Among 11 crystals that contain tin, we look for one whose density comes to 3.9 g/cm³, with a tolerance of 0.2 g/cm³. We compute the density candidate by candidate, using r2SCAN in VASP 6.6.1. The table below lists the known mean atomic mass of each candidate.

| candidate | structure | mean atomic mass (u) |
|---|---|---|
| CdSnBi2 | I-42d | 162 |
| Si6Ge5Sn | P3m1 | 54 |
| Zn2SnO3 | I4/mmm | 50 |
| SnPb3Te4 | Cmmm | 156 |
| Ag2AuSn | P-6m2 | 133 |
| LiInAuSn | F-43m | 109 |
| BeSnP2 | I-42d | 47 |
| SnPb3Se4 | C2/m | 132 |
| Si2Ge3SnPbC | Pm | 76 |
| Si2GeSnN4 | I-4 | 38 |
| GeSn5C4 | Imm2 | 71 |

Earlier results for crystals that contain tin show that those with a higher mean atomic mass mostly have a higher density. I use this to guide the choice.

We start with Si2Ge3SnPbC, whose density comes out at 5.6 g/cm³. To bring the result down, we look for a crystal with a lower mean atomic mass. BeSnP2, at 47 u, gives 4.0 g/cm³. This matches 3.9 g/cm³ within the tolerance, so the search ends here after two runs.